Finding a crystal with the wanted electron affinity among films that contain selenium

The goal is an electron affinity of 3.5 eV, within 0.1 eV, among 15 films that contain selenium. We calculate candidates one by one with PBEsol in GPAW 26.7.0.

Previous calculations supply the band gap for all candidates. We list them here.

| candidate | crystal structure | film | band gap (eV) |
|---|---|---|---|
| Y2SeC(11-20) | R-3m | 3.7 Å | 1.136 |
| Sb4Te3Se3(110) | P-1 | 14.0 Å | 0.325 |
| Sc2GeTe2Se2(010) | Imm2 | 8.6 Å | 0.537 |
| LiInSe2(110) | I-42d | 6.3 Å | 1.817 |
| CsInSe3(100) | P2_1/c | 8.0 Å | 1.748 |
| Pb5TeSe4(100) | C2/m | 6.3 Å | 0.479 |
| Cd3Hg3TeSe2S3(10-10) | P31m | 12.8 Å | 0.781 |
| SnSeS(110) | – | 8 Å, S at the surface | 0.673 |
| CdSe(110) | – | 9 Å, Se at the surface | 1.357 |
| ZnHgTeSe(11-20) | P3m1 | 8.6 Å | 1.146 |
| MgZn2SeS2(11-20) | P3m1 | 3.9 Å | 2.780 |
| Zn2SeS(010) | Cm | 5.8 Å | 2.481 |
| Si5Se2O8(10-10) | – | 7 Å, Se at the surface | 1.413 |
| ScInSe3(11-20) | P6_3/mmc | 6.5 Å | 0.776 |
| AlTlSeS(11-20) | R3m | 5.5 Å | 2.025 |

We choose candidates using a trend from earlier results for films that contain selenium: where the band gap is larger, the electron affinity is mostly smaller. Our first calculation, for Sc2GeTe2Se2(010), yields 4.2 eV. The result is too high. Next comes ZnHgTeSe(11-20), whose band gap is larger at 1.146 eV, and it yields 4.3 eV. For ZnHgTeSe(11-20), the value goes the wrong way, which shows that the band gap is not all that counts. Since the value is too high, we try LiInSe2(110), which has a larger band gap (1.817 eV). It gives 3.9 eV. A straight line through the last two results puts the target at a band gap of about 2.488 eV. Of the crystals left, Zn2SeS(010) comes nearest, with 2.481 eV. It gives 3.5 eV. This crystal matches the target of 3.5 eV, and the search ends.